We look for the biaxial strain in the (0001) plane at which GaAlN2 (P3m1) has a volume per atom of 10.63 Å³, within 0.03 Å³. The runs use r2SCAN in VASP 6.6.1. Admissible settings: -1.6, -0.8, 0, +0.8 and +1.6 %. No intermediate values can be computed.

Starting at 0 % gives 10.91 Å³. The last result is too high, and stretching a crystal usually gives it more volume. Accordingly, -0.8 % is tried next. It yields 10.78 Å³. Fitting a straight line to the last two runs gives roughly -1.72 %. The closest setting is -1.6 %, where the value is 10.65 Å³. This meets the target 10.63 Å³ within the tolerance. The search ends, having taken three runs.